I ran PBE+D3 in CP2K to find the biaxial strain in the (111) plane at which K2NaAlF6 (Fm-3m) reaches a mean nearest-neighbour distance of 2.0912 Å. The tolerance was 0.0005 Å. Any run would have to use one of -0.75, 0, +0.75 and +1.5 %.

I started at 0 %. That gives 2.0982 Å.

Right now the value is too high. Since stretching a crystal usually moves its atoms apart, I moved to −0.75 %. The value there is 2.0911 Å.

That is close enough to the target of 2.0912 Å, and I stopped there.

For exactly 2.0912 Å, interpolation between the runs gives about −0.739 %.